### Crystals of space group R-3c: selection by band gap

Candidates are drawn from 14 crystals of space group R-3c, and for each in turn the band gap is calculated with G0W0@PBEsol in VASP. The aim is a value of 4.38 eV, within 0.30 eV. The geometries were taken from an earlier relaxation with PBEsol.

For all candidates the mean atomic mass is available in advance:

| candidate | mean atomic mass (u) |
|---|---|
| Sc2O3 | 27.6 |
| ZnCO3 | 25.1 |
| AlF3 | 21.0 |
| AlBO3 | 17.2 |
| InF3 | 43.0 |
| IrF3 | 62.3 |
| Ga2O3 | 37.5 |
| In2O3 | 55.5 |
| GaF3 | 31.7 |
| ScBO3 | 20.8 |
| AlInO3 | 38.0 |
| Al2S3 | 30.0 |
| In2S3 | 65.2 |
| NaNO3 | 17.0 |

In earlier results for crystals of space group R-3c, those with a higher mean atomic mass have mostly shown a smaller band gap. The search makes use of this.

The first calculation, for Sc2O3, yields 6.44 eV. The value lies above the target, so AlInO3, whose mean atomic mass of 38.0 u is higher, is calculated next, giving 3.67 eV. Linear estimation from the last two results points to a mean atomic mass near 35.3 u. Ga2O3, whose mean atomic mass is 37.5 u, is the closest left, and it gives 4.55 eV. As the value meets the target of 4.38 eV within the tolerance, the search ends with this crystal.